### Screening crystals that contain oxygen by minimum direct gap

The target is a minimum direct gap of 2.68 eV, with a tolerance of 0.10 eV, among 10 crystals that contain oxygen. Each candidate is calculated separately with PBEsol in GPAW. The crystal structures were relaxed with r2SCAN beforehand, and these calculations use those geometries. Here is the mean atomic mass for all candidates, which was known beforehand.

```
candidate   structure  mean atomic mass (u)
Cs2TaNbO6        Pmm2                  63.6
Al2SiO5          Pnma                  20.3
InBO3            R-3c                  34.7
Cd2GeSn2O8       C2/m                  51.0
Ga2O3            Pbcn                  37.5
CaZnC2O6          R-3                  22.5
Sr2I2O           Cmmm                  89.0
SiGeO4           P2/c                  27.5
ZrSi3O8          Fmm2                  25.3
SiGeSn2O8        Imm2                  38.8
```

Among crystals that contain oxygen, a higher mean atomic mass has mostly gone with a smaller minimum direct gap in earlier results, so the next candidate is chosen accordingly.

1. For SiGeO4, the first candidate, the result is 3.22 eV.
2. The result is above the target, so I moved to a crystal with a higher mean atomic mass, namely InBO3 at 34.7 u. It gives 3.13 eV.
3. A linear estimate from the last two points places the target near a mean atomic mass of 70.7 u. The nearest candidate left is Cs2TaNbO6 (63.6 u), which gives 2.62 eV.

That is within the tolerance, so this crystal is the one being looked for.